For Ga3AlN4 (Cm), we search for the biaxial strain in the (100) plane that yields a density of 5.293 g/cm³ within 0.010 g/cm³, running LDA calculations in CP2K. Runs are available at 0, +1, +2 and +3 % and at no other settings.

The first run, at 0 %, gives 5.534 g/cm³. The current result is too high, and stretching a crystal usually lowers its density. The next run therefore uses +1 % and yields 5.451 g/cm³. The two most recent runs define a straight line that meets the target at about +2.9 %. The run at +3 %, the nearest available setting, gives 5.294 g/cm³. With this result inside the tolerance, the search concludes.